A target band gap among crystals that contain gallium

The task is to find which of 14 crystals that contain gallium has a band gap of 3.26 eV, within 0.08 eV. The band gap is calculated with WC in Elk, one candidate at a time. The structures used here are not relaxed with the present method but had been relaxed earlier with PBE.

For every candidate the mean atomic mass is already known, and the table below lists it.

\begin{tabular}{lrr}
\hline
candidate & structure & mean atomic mass (u) \\
\hline
GaBiN2 & R-3m & 77 \\
GaIn2Sb2P & P3m1 & 96 \\
GaN & NiAs type & 42 \\
GaAlAs2 & P-4m2 & 62 \\
GaAl3N4 & P-43m & 26 \\
GaInCu2O4 & P-3m1 & 47 \\
ScGaCu2O4 & P-3m1 & 38 \\
GaAlSb2 & P-4m2 & 85 \\
GaAlP2 & P3m1 & 40 \\
LaGaGe & P-6m2 & 94 \\
GaAlN2 & R-3m & 31 \\
GaInAs2 & P3m1 & 84 \\
GaAs & wurtzite & 72 \\
AlGaInAs3 & P3m1 & 73 \\
\hline
\end{tabular}

The choice is guided by what earlier results show for crystals that contain gallium: a higher mean atomic mass usually comes with a smaller band gap. The first candidate is GaInCu2O4, whose band gap comes out as 0.28 eV. Since the value is too low, the next candidate is GaAl3N4, with a lower mean atomic mass of 26 u. Its result is 3.25 eV. The result meets the target of 3.26 eV within the tolerance, and this crystal is the one sought.